**Search for a target volume per atom among crystals that contain iodine**

Among 10 crystals that contain iodine, one with a volume per atom of 52.700 Å³, to within 0.900 Å³, is sought. Each candidate is calculated in turn with PBE in VASP. For each candidate, the mean atomic mass is known in advance:

| candidate | mean atomic mass (u) |
|---|---|
| RbIO4 (F-43m) | 46 |
| Cs2InTlI4 (P2/m) | 137 |
| Cs2Sn2I3Br3 (Pmmm) | 112 |
| Cs2RbSn3I9 (P-3m1) | 123 |
| Cd2AsI (R-3m) | 107 |
| V2Se8I (I422) | 78 |
| CsPbI2Cl (Pmmm) | 126 |
| BaLi2I4 (P-42m) | 94 |
| CsGeI3 (P4/mbm) | 117 |
| Cs2IF (P4/mbm) | 103 |

For crystals that contain iodine, earlier results link the mean atomic mass to the volume per atom: where the mean atomic mass is higher, the volume per atom is mostly larger. The choice of candidates follows this.

The search starts with RbIO4, which gives 25.610 Å³. Too low, so the search moves to a higher mean atomic mass. Cs2RbSn3I9, with 123 u, gives 49.446 Å³. Linear estimation places the target at a mean atomic mass near 134 u. Among the candidates left, Cs2InTlI4 lies nearest, at 137 u, and its result is 52.165 Å³. After three runs, Cs2InTlI4 gives 52.165 Å³, which meets the target of 52.700 Å³.